Matching a wanted maximum atomic spin moment within crystals of space group P4mm that contain silver

The aim is to find which of 8 crystals of space group P4mm that contain silver has a maximum atomic spin moment of 3.71 μB to within 0.03 μB. Candidates are taken one at a time and calculated with LAK in VASP 6.6.1. We took the structures as relaxed with PBE and did not relax them again.

We start from results that are already available. Earlier calculations give the following values of density of states near the Fermi level for the candidates.

| candidate | DOS within 0.2 eV of the Fermi level (states/eV per atom) |
|---|---|
| Fe2Ag3Pd3 | 0.775 |
| MnGaNiAg | 0.512 |
| TiAlCoAg | 0.628 |
| Fe2Co3Ag3 | 0.599 |
| MnCdNiAg | 0.524 |
| MnAlNiAg | 0.550 |
| MnInNiAg | 0.462 |
| Fe2Ni3Ag3 | 0.782 |

In crystals of space group P4mm that contain silver, as earlier results show, the maximum atomic spin moment mostly decreases as the density of states near the Fermi level becomes higher. This served as our guide in the search.

First we calculate TiAlCoAg and obtain 1.31 μB. The result is below the target. We therefore pick MnInNiAg, whose density of states near the Fermi level is lower at 0.462 states/eV per atom, and obtain 4.08 μB. The next candidate is chosen with a straight line through the last two results, which meets the target at a density of states near the Fermi level of about 0.484 states/eV per atom. This is closest to MnGaNiAg (0.512 states/eV per atom), which gives 3.85 μB. A linear estimate from the last two results gives a density of states near the Fermi level of about 0.542 states/eV per atom. The closest remaining candidate is MnAlNiAg, at 0.550 states/eV per atom. It gives 3.70 μB. This is within the tolerance of the target value, so this crystal is the one we wanted and no further candidates need to be checked.